The aim is to locate the shear strain between [001] and [110] for which BaSrHf2O6 (P4/mmm) has a band gap of 5.079 eV, accurate to 0.020 eV, and GPAW calculations at the HSE06@PBE level serve this purpose. All crystals were first relaxed at the r2SCAN level, and these structures were then used throughout. It should be kept in mind that the available settings are limited to 0, +2.25, +4.5 and +6.75 %.

At 0 %, the initial calculation yields 5.448 eV.

A value that is too high at the very end of the range leaves only the settings on one side to be tried, and the search accordingly moved to +4.5 %, where the result was 5.211 eV.

The last two results, joined by a straight line, point to a setting of about +7.0 %. The nearest one, +6.75 %, gives 5.070 eV.

The result is therefore close enough to the target, and the search concluded after three runs.